### Choice of strain along [1-100] under uniaxial stress for a target volume per atom of SiO2 (P6_422)

The volume per atom of SiO2 (P6_422) should reach 13.77 Å³, within 0.01 Å³. The strain along [1-100] under uniaxial stress needed for this is found by PET-OMAD-S calculations in UPET. Only the settings -1.5, -0.75, 0, +0.75 and +1.5 % are accessible to the calculations.

The run at 0 % comes first and gives 13.86 Å³.

As the value is too high and stretching a crystal usually gives it more volume, the next run uses −0.75 %. The result is 13.82 Å³.

Fitting a straight line to the last two runs puts the target near −1.69 %. At −1.5 %, the nearest available setting, the result is 13.78 Å³.

The result meets the target of 13.77 Å³ within tolerance, so the search stops here, after three runs.